Goal: pick, from 8 crystals that contain antimony, a crystal with an electronic permittivity of 6.126 within 0.100. The electronic permittivity comes from PBEsol runs in VASP 6.6.1, one candidate at a time.

Earlier calculations give the band gap of each candidate, as listed below.

```
candidate,band gap (eV)
TaSbO4 (Pmn2_1),2.0
B3SbO6 (C2),3.9
SrSb2O6 (P-31m),2.9
K2Mg2SbP (Imma),1.4
Na2SbPN4 (I-4),2.3
Ta2SbAsO8 (P1),2.3
KMgSb (P4/nmm),1.3
AlSbO3 (R3m),2.9
```

Earlier results for crystals that contain antimony show that a larger band gap mostly goes with a lower electronic permittivity. This guides the choice of the next candidate.

1. Starting with AlSbO3, we obtain 5.370.
2. The value undershoots, so we select Ta2SbAsO8, whose band gap of 2.3 eV is smaller. This gives 5.755.
3. That is too low, so the next candidate has a smaller band gap: TaSbO4, at 2.0 eV. It gives 6.100.

This crystal meets the target of 6.126, so the search ends after three runs.